# Search over pressure for a target minimum direct gap in H3CF (P2_1/c)

Calculations with M06-SX in VASP 6.6.1 were used to determine at which pressure the minimum direct gap of H3CF (P2_1/c) comes to 9.589 eV, within 0.006 eV. Before these calculations, all structures were relaxed with HSE06+D3. Runs are available at 0, 0.5, 1 and 1.5 GPa and at no other settings, which means the setting in question can only be one of these.

At 0 GPa, the first value obtained is 9.489 eV. With the first run placed at an extreme setting and its result too low, the remaining choices all lay on one side of it. The search therefore continued with 0.5 GPa, and the result there was 9.553 eV. A linear estimate from the last two results places the target near 0.78 GPa. The closest setting available is 1 GPa, where the value is 9.587 eV. After three runs, the setting 1 GPa gives 9.587 eV and thus meets the target of 9.589 eV.